## Which of the films with (100) faces has the wanted ionisation energy

Which of 8 films with (100) faces has an ionisation energy of 6.832 eV, within 0.080 eV? The ionisation energy is calculated for one candidate at a time, with RPBE in GPAW. These calculations start from structures relaxed with a different method, PBEsol.

For each candidate, earlier calculations provide the band gap. These values are given in the table.

```
candidate        crystal structure                     film  band gap (eV)
Zr3Se2O4(100)                    –   8 Å, Se at the surface          1.945
Zn6TeSe3S2(100)                 C2                   11.9 Å          1.854
AlGa3O6(100)                     –  12 Å, Al at the surface          2.602
Sn2SeS(100)                 Pmn2_1                    6.2 Å          0.654
SnSiO4(100)                    I-4                   10.5 Å          2.715
MgTe3(100)                 P-42_1m                    3.9 Å          1.017
AgIO4(100)                   I-42m                    5.2 Å          1.153
NaAlSi(100)                 P4/nmm                    4.1 Å          0.424
```

We choose candidates using a trend in earlier results for films with (100) faces. In these, the ionisation energy is mostly higher when the band gap is larger.

First, Sn2SeS(100) is calculated. The result is 4.767 eV.

This is too low, so the next candidate has a larger band gap: Zn6TeSe3S2(100), with 1.854 eV. It gives 5.409 eV.

The value falls short of the target. SnSiO4(100), whose band gap is larger at 2.715 eV, is calculated next. It gives 7.823 eV.

Joining the last two results by a straight line points to a band gap near 2.362 eV. AlGa3O6(100) is nearest among those left, with 2.602 eV, and gives 6.726 eV.

The search is complete, and it found nothing. Following the search rule, the wanted crystal should have a band gap from 2.602 eV to 2.715 eV. Not one of the untried candidates lies in this span. Over four runs, the closest value was 6.726 eV, for AlGa3O6(100).